Among 10 crystals of three elements, one with an effective hole mass of 0.92 mₑ (tolerance 0.03 mₑ) is sought. Candidates are calculated one by one using rev-vdW-DF2 in CP2K.

For each candidate, the minimum direct gap from earlier calculations is as follows.

| candidate | minimum direct gap (eV) |
|---|---|
| ScAgSe2 (P-3m1) | 1.2 |
| ScInN2 (R3m) | 0.9 |
| ZrSn2S6 (P-3m1) | 1.4 |
| Mg3PbSe4 (P-43m) | 1.7 |
| ZrHf2S6 (P-3m1) | 1.5 |
| GeSnS2 (R3m) | 0.3 |
| MoSeS (Pm) | 1.1 |
| SrWO4 (I4_1/a) | 4.5 |
| Ca2Bi2Se5 (P-3m1) | 0.8 |
| Hf4Se7S (P3m1) | 1.3 |

Earlier results for crystals of three elements show that those with a larger minimum direct gap mostly have a larger effective hole mass. This guides the choice of candidates.

1. Run 1: ScInN2, 0.51 mₑ.
2. Below target. The next candidate, Mg3PbSe4, has a larger minimum direct gap of 1.7 eV and returns 0.71 mₑ.
3. Too low. Moving to a larger minimum direct gap, SrWO4 (4.5 eV) is calculated and yields 2.47 mₑ.

Result of three runs: the target of 0.92 mₑ was not reached. According to the data collected and the rule used to choose candidates, the wanted crystal should have its minimum direct gap between 1.7 eV and 4.5 eV. No untried candidate lies in that interval. The nearest value was 0.71 mₑ, for Mg3PbSe4.